## Search over pressure for a set mean nearest-neighbour distance of Sn (hcp)

The question is which pressure brings the mean nearest-neighbour distance of Sn (hcp) to 3.3431 Å, within 0.0050 Å. Calculations with SevenNet-0 in SevenNet 0.13.0 answer it. Runs are possible only at 0, 1.5, 3 and 4.5 GPa.

Starting at 0 GPa yields 3.4072 Å. The value so far is too high. It is known that pressure usually brings the atoms closer together. This points to 1.5 GPa. The run there gave 3.3678 Å. A straight line through the last two runs reaches the target near 2.4 GPa. The nearest available setting is 3 GPa. It gives 3.3415 Å. This meets the target of 3.3431 Å within the tolerance. The search stops after three runs.